We have 8 crystals that contain zinc and want the one with an effective hole mass of 0.57 mₑ, allowing 0.02 mₑ. The effective hole mass is calculated with PBEsol+D3 in GPAW for one candidate at a time.

The table below lists the minimum direct gap for each candidate, taken from earlier calculations.

| candidate | structure | minimum direct gap (eV) |
|---|---|---|
| ZnCdSe2 | P3m1 | 0.7 |
| ZnCdTe2 | P3m1 | 0.8 |
| ZnBeSi2As4 | I-42m | 0.6 |
| CsZnCl3 | cubic perovskite | 1.7 |
| ZnGeN2 | R-3m | 1.1 |
| ZnS | wurtzite | 2.3 |
| CdZnS2 | P3m1 | 1.4 |
| ZnS | P6_3mc | 2.2 |

Earlier results for crystals that contain zinc show that those with a larger minimum direct gap mostly have a larger effective hole mass. We use this to guide the choice.

First we calculate CsZnCl3 and obtain 1.20 mₑ. That is too high, so the next candidate should have a smaller minimum direct gap: ZnBeSi2As4, with 0.6 eV. It gives 0.19 mₑ. The last two results, joined by a straight line, point to a minimum direct gap of about 1.0 eV. Among those left, ZnGeN2 is closest at 1.1 eV. It gives 0.61 mₑ. Since we are above the target, we move to a smaller minimum direct gap and try ZnCdTe2, with a minimum direct gap of 0.8 eV. This gives 0.20 mₑ. The search ends here without a hit. The rule that guided it, combined with what we computed, points to a minimum direct gap somewhere from 0.8 eV to 1.1 eV. There is no untried candidate in that interval, so we stop. For the record, the closest result was the one for ZnGeN2, at 0.61 mₑ.